Finding the share of Ge replaced by Si that gives Ge (diamond) a target density

This search asks which share of Ge replaced by Si gives Ge (diamond) a density of 5.31 g/cm³, within 0.10 g/cm³. The calculations are done with Tersoff in LAMMPS 22 Jul 2025. Runs can be done at 0, 12.5, 50, 75 and 100 %, but not at any setting in between or beyond.

At 12.5 %, the first result is 5.00 g/cm³. We are below the target, and with only one run we cannot say which way to go. Trying 0 % gives 5.33 g/cm³. This lies within the tolerance, and we stop here after two runs. Between the runs, an interpolated estimate for exactly 5.31 g/cm³ is about 0.8 %.